Which of 12 crystals that contain strontium has a formation energy of −3.27 eV/atom, within 0.10 eV/atom? The formation energy is calculated with PBE in Quantum ESPRESSO, one candidate at a time.

Earlier calculations give the volume per atom for every candidate, as shown in the following table.

| candidate | volume per atom (Å³) |
|---|---|
| Sr3CaPb12 (Im-3m) | 31.857 |
| CsSrCl3 (Cmcm) | 35.639 |
| Sr2ZrHfO6 (Pmna) | 14.027 |
| NaSrIn3P4 (P-43m) | 28.213 |
| SrFe2Bi2 (I4/mmm) | 24.647 |
| SrCaF4 (P4/mmm) | 15.329 |
| SrZr2SnO6 (Pmm2) | 14.777 |
| SrLaBi (I4/mmm) | 36.957 |
| BaSrTi2S6 (P-6m2) | 22.667 |
| SrTi2PbO6 (Cmcm) | 12.344 |
| SrZn2As2 (P-3m1) | 22.913 |
| Sr4Se3S (Pm-3m) | 30.341 |

Since earlier results for crystals that contain strontium mostly pair a larger volume per atom with a higher formation energy, the candidates are chosen accordingly. A first calculation for SrLaBi gives −0.77 eV/atom. The result exceeds the target. The next candidate therefore has a smaller volume per atom: BaSrTi2S6 (22.667 Å³), which gives −1.62 eV/atom. This lies above the target. With its smaller volume per atom of 14.027 Å³, Sr2ZrHfO6 is calculated next and gives −3.30 eV/atom. This meets the target: Sr2ZrHfO6, at −3.30 eV/atom.